Search over biaxial strain in the (001) plane for a given mean nearest-neighbour distance in TiWSi2 (Pmm2)

At which biaxial strain in the (001) plane does the mean nearest-neighbour distance of TiWSi2 (Pmm2) reach 2.6307 Å, within 0.0020 Å? This is answered with r2SCAN calculations in GPAW. Calculations can be carried out only at the following settings: -1, 0, +1 and +2 %.

The first run, at 0 %, gives 2.6066 Å.

So far the result is too low, and stretching a crystal usually moves its atoms apart. This points to +2 % as the next setting, which yields 2.6317 Å.

That result lies within the tolerance, so the search stops here after two runs.